Goal for Ru2Ge3 (P-4c2): find the biaxial strain in the (001) plane at which its mean nearest-neighbour distance reaches 2.4262 Å, within 0.0010 Å. We calculate this with r2SCAN in VASP. The available settings are limited to -0.75, 0, +0.75 and +1.5 %, and the answer must be sought among these.

At -0.75 % the first run comes out at 2.4066 Å. +0.75 % is the next setting to try, since the current value is too low and stretching a crystal usually moves its atoms apart. It comes out at 2.4199 Å. The linear estimate says about +1.46 %. We ran the nearest available setting, +1.5 %, and got 2.4269 Å. That is within the tolerance, so the search stops here after three runs.